This part looks for the strain along [001] under uniaxial stress that gives Zn5TeSe2S2 (I-4m2) a volume per atom of 21.62 Å³, within 0.01 Å³. All runs use LDA in CP2K. The workflow supports runs at 0, +1, +2 and +3 % and at no other settings.

We start at 0 %, which gives 21.54 Å³. The value so far is too low. Since stretching a crystal usually gives it more volume, the next setting to try is +1 %, which gave 21.60 Å³.

We are getting closer but have not reached the target yet, so we continue to +2 %, which gives 21.66 Å³. The search ends without a match. Results for +1 % and +2 %, two neighbouring settings, fall on either side of 21.62 Å³, and neither is close enough. The nearest is +1 %, which gave 21.60 Å³. Interpolating linearly between them gives about +1.3 % for the target.